# Matching a wanted mean nearest-neighbour distance across crystals of space group P-62m

Which of 12 crystals of space group P-62m has a mean nearest-neighbour distance of 2.534 Å, within 0.020 Å? The mean nearest-neighbour distance is calculated with PBE in VASP, one candidate at a time. Each candidate comes with its mean atomic mass, which is already known:

```
candidate    mean atomic mass (u)
Cs3NbAl2Ge3                    85
K5LiS3                         33
TaNb3V2N6                      54
Ti3P2Se3                       55
LuPtSn                        163
Na2MoSe4                       65
LaNiAg                        102
Sc3CuSe2S3                     50
Co6Si2Ge                       54
Ti3Ta3Si2B                     84
Hf3Bi2S3                      131
TiRuC                          54
```

The choice of candidate rests on a trend from earlier results for crystals of space group P-62m. Those with a higher mean atomic mass mostly show a larger mean nearest-neighbour distance.

We start with Hf3Bi2S3 and obtain 2.649 Å. This is too high, so the next candidate has a lower mean atomic mass: LaNiAg, at 102 u. It gives 2.836 Å. For LaNiAg, the result lies further from the target than before. This shows that the mean atomic mass does not determine everything. To lower the result, we selected Ti3P2Se3, whose mean atomic mass of 55 u was lower, and obtained 2.527 Å. The search ends with Ti3P2Se3, whose value of 2.527 Å meets the target of 2.534 Å.